The task is to find the biaxial strain in the (10-10) plane at which AlGa (R-3m) has a mean nearest-neighbour distance of 2.88 Å, within 0.01 Å, using PBE in VASP. The choice is limited to -3, -1.5, 0 and +1.5 %, since runs are possible only there.

Starting at 0 %, the value is 2.86 Å.

So far the result is too low, and stretching a crystal usually moves its atoms apart. The search therefore continues with +1.5 %, giving 2.88 Å. The result is within the tolerance, and no further run is needed.